Target: a mean nearest-neighbour distance of 2.767 Å for NaCl (rock salt), within 0.001 Å. Setting varied: thickness of a film with (001) faces. Each run is calculated with PBEsol in SIESTA. The set of permitted settings is limited to 5.6, 8.4, 11.2 and 14 Å.

The first run, at 8.4 Å, gives 2.783 Å. With one result too high and no direction known, the next run goes to 11.2 Å. It gives 2.788 Å.

The last step went the wrong way. The next run is at 5.6 Å, on the other side, and gives 2.767 Å. This value is close enough to the target, and the search stops here.